The aim is to find the biaxial strain in the (001) plane that brings the density of GaRu (CsCl type) to 10.51 g/cm³, within a tolerance of 0.02 g/cm³. The calculations are carried out with TM in VASP 6.6.1. Calculations could be carried out only at the following settings: -1.5, -0.75, 0, +0.75 and +1.5 %.

At 0 %, the result was 10.54 g/cm³.

It is known that stretching a crystal usually lowers its density. As the present value is too high, the search moved to +0.75 %, which gave 10.46 g/cm³.

No available setting gives a result within the tolerance. The two settings on either side of the target of 10.51 g/cm³ are 0 % and +0.75 %, and the closer of them is 0 %, which gave 10.54 g/cm³. Linear interpolation between their results indicates a setting of about +0.28 %.